This search goes through 10 crystals with the rock-salt structure to find a mean nearest-neighbour distance of 2.5779 Å, within 0.0300 Å. One candidate is calculated at a time, using MACE-MPA-0 in MACE 0.3.16. For each candidate, the mean atomic mass is already available:

```
candidate	mean atomic mass (u)
InTe	121.21
TlCl	119.91
GaP	50.35
SrTe	107.61
SnSb	120.23
SnAs	96.82
KF	29.05
GdBi	183.12
TiB	29.34
YBi	148.94
```

In crystals with the rock-salt structure, as earlier results show, the mean nearest-neighbour distance mostly rises with the mean atomic mass: a higher mean atomic mass goes with a larger mean nearest-neighbour distance. This guides the search. YBi is calculated first. The result is 3.1748 Å. The result is above the target. A crystal with a lower mean atomic mass is next, GaP at 50.35 u, and it gives 2.5624 Å. The target of 2.5779 Å is met by GaP, at 2.5624 Å. That took two runs.